**Finding a crystal with a set volume per atom among crystals that contain aluminium**

This search covers 17 crystals that contain aluminium and looks for a volume per atom of 15.932 Å³ within 0.500 Å³, using r2SCAN as implemented in the unnamed plane-wave code for one candidate after another.

We have the mean atomic mass for all candidates in hand. Here it is.

```
candidate              mean atomic mass (u)
Zn2Al7 (P-31m)                         35.5
AlIn3P4 (P3m1)                         61.9
Mn2Al2CoNiSi2 (P-4m2)                  42.2
Al6Cu3IrRu4 (Amm2)                     67.8
AlGa3P4 (P-4m2)                        45.0
Al3Ag (P6_3/mmc)                       47.2
Al3Co2Ag (P4/mmm)                      51.1
Al2PbO4 (Ama2)                         46.5
AlIn3P2N2 (Ima2)                       57.7
Al2Ga3InAs6 (P31m)                     69.0
Al3GaSb3P (R3m)                        68.4
ScNb3Al12 (P4mm)                       40.5
Al5RhWMo (P4/mmm)                      64.7
VAlC2 (R-3m)                           25.5
Nb3Al (Pm-3n)                          76.4
Al2CuAg (P2/m)                         56.3
Al4Ni3Cu (Cmmm)                        43.4
```

Earlier results tell us that for crystals that contain aluminium, the volume per atom is mostly larger when the mean atomic mass is higher. That guides the choice here.

For AlGa3P4, the first candidate, the volume per atom is 20.336 Å³.

The result is above the target. We move to a lower mean atomic mass and pick Zn2Al7 (35.5 u), which gives 15.708 Å³.

That meets the target of 15.932 Å³ within the tolerance, and the search stops here.